The task is to find, among 10 crystals that contain aluminium, one with a band gap of 1.50 eV to within 0.09 eV. I run PBEsol in SIESTA 5.4.2 for one candidate after another. Before these calculations, I relaxed the crystal structures with r2SCAN. I start from the known mean atomic mass of the candidates, listed here.

| candidate | structure | mean atomic mass (u) |
|---|---|---|
| AlAg2 | Cmcm | 81 |
| Sc3Al2InN6 | P1 | 32 |
| AlCdCuO3 | P3m1 | 42 |
| LaY2AlO6 | Pmn2_1 | 44 |
| Al2In4Sb5As | P3m1 | 100 |
| AlCoCuW | P4mm | 83 |
| ScAl2GaSb4 | Cm | 82 |
| ScAlIn2O6 | P-6m2 | 40 |
| Al3InN4 | P3m1 | 31 |
| Al2Ga3InN6 | Pm | 38 |

In earlier results for crystals that contain aluminium, the band gap mostly went down when the mean atomic mass went up. This guides the search.

First I calculate Sc3Al2InN6 and get 1.33 eV.

Below the target. A crystal with a lower mean atomic mass comes next, Al3InN4 with 31 u, giving 1.51 eV.

This crystal meets the target, and I end the search.